At which biaxial strain in the (001) plane does the volume per atom of Al9CuAgIr (P4mm) reach 15.428 Å³, within 0.020 Å³? Calculations with MACE-MPA-0 in MACE 0.3.16 are used to find out. Runs can be done only at 0, +0.75, +1.5 and +2.25 %, and at no other settings.

We start at +0.75 %, which gives 15.332 Å³.

+1.5 % comes next, because the value is too low and stretching a crystal usually gives it more volume. This run gives 15.437 Å³.

This is close enough to 15.428 Å³, and the search ends.

An interpolation between the runs puts the exact value of 15.428 Å³ at about +1.436 %.